The task is to find the pressure at which LiScF4 (R-3m) has a density of 3.404 g/cm³, within 0.020 g/cm³. For this, calculations are made with PET-OMat-S in UPET 0.3.1. Runs are restricted to a fixed set of settings, namely 0, 2.5, 5 and 7.5 GPa.

At 0 GPa, the first run gives 3.072 g/cm³. So far the result is too low. It is known that pressure raises the density. Accordingly, 5 GPa is tried next, and 3.300 g/cm³ is obtained. If a straight line is drawn through the last two results, the target is reached at about 7.3 GPa. The run is made at the nearest available setting, 7.5 GPa, and gives 3.395 g/cm³. The required accuracy has been reached, and the search is finished with three runs.